Which of 9 films with (110) faces has an ionisation energy of 4.87 eV, to within 0.07 eV? We calculate the ionisation energy for one candidate at a time, using PBE in VASP. We start from structures that had already been relaxed with r2SCAN. From earlier calculations we have the band gap for each candidate. These values are shown below.

| candidate | crystal structure | film | band gap (eV) |
|---|---|---|---|
| GaCuS2(110) | I-42d | 11.3 Å | 1.4 |
| GeO2(110) | rutile | 9.4 Å | 1.5 |
| InAs(110) | zinc blende | 6.4 Å | 0.5 |
| Cs2NaInCl6(110) | Fm-3m | 14.8 Å | 2.9 |
| CdGeAs2(110) | I-42d | 8.4 Å | 0.6 |
| LiCl(110) | rock salt | 8.9 Å | 5.0 |
| SnPbO3(110) | Cmcm | 12.4 Å | 1.8 |
| InN(110) | zinc blende | 7.1 Å | 0.6 |
| SiO2(110) | C222_1 | 13.0 Å | 1.8 |

The search is guided by a trend seen in earlier results for films with (110) faces. In these, the ones with a larger band gap mostly have a higher ionisation energy as well. We start with GeO2(110), for which the calculation gives 7.60 eV. The value lies above the target, so the next candidate should have a smaller band gap. We take InAs(110), with 0.5 eV, and obtain 4.90 eV. With this result the search ends, since the crystal matches the target of 4.87 eV.